Search over biaxial strain in the (0001) plane for a prescribed mean nearest-neighbour distance of Ti (hcp)

The question addressed here is which biaxial strain in the (0001) plane gives Ti (hcp) a mean nearest-neighbour distance of 2.8501 Å, with a tolerance of 0.0010 Å. The answer is obtained from PBEsol calculations in Quantum ESPRESSO 7.5. Calculations are available only at the following settings: -1.6, -0.8, 0, +0.8 and +1.6 %.

The search begins at 0 %, where the result is 2.8394 Å. Being below the target, this result calls for a second run to show the direction of change. At -0.8 %, the value is 2.8451 Å. A straight line through the last two runs reaches the target at about -1.50 %. The nearest available setting is -1.6 %, which gives 2.8504 Å. The result matches the target within the tolerance, and the workflow stops after three runs.